For SiC (zinc blende), the pressure was sought at which the width of the top valence band equalled 4.79 eV to within 0.02 eV. The width of the top valence band was calculated with PBE using the unnamed plane-wave code. The calculations were restricted to -2, -1, 0, 0.9, 2.1, 4.5, 9, 15 and 30 GPa, and no other settings were available.

The first run, at 0.9 GPa, gave 4.64 eV. The result fell short of the target. With only one run, the direction of change was not yet known, so a further run was made at 4.5 GPa, which gave 4.70 eV. A linear estimate from the last two runs placed the target near 9.90 GPa. The run was made at the closest available setting, 9 GPa, and gave 4.78 eV. As this was within the tolerance, the search stopped at that point.

The runs described above are listed below in the order in which they were made.

| pressure (GPa) | top valence band width (eV) |
|---|---|
| 0.9 | 4.64 |
| 4.5 | 4.70 |
| 9 | 4.78 |